### Adjustment of biaxial strain in the (001) plane to reach a set density for Ba2Sr2Si5Sn3 (Cm)

Calculations with PBE in VASP were used to find at which biaxial strain in the (001) plane the density of Ba2Sr2Si5Sn3 (Cm) came to 4.581 g/cm³, within 0.006 g/cm³. The available settings were limited to -3, -2, -1 and 0 %, and no runs were made at other values.

The run at 0 % came first and gave 4.532 g/cm³.

The value so far was too low. Since stretching a crystal usually lowers its density, the next run used -2 %, which gave 4.599 g/cm³.

A straight line through the last two runs reached the target at about -1.5 %. The nearest available setting, -1 %, gave 4.571 g/cm³.

The results for the neighbouring settings -2 % and -1 % lay on either side of 4.581 g/cm³, and both were outside the tolerance. The closest was 4.571 g/cm³, obtained with -1 %. Interpolating linearly between the two results gave about -1.4 % for the target.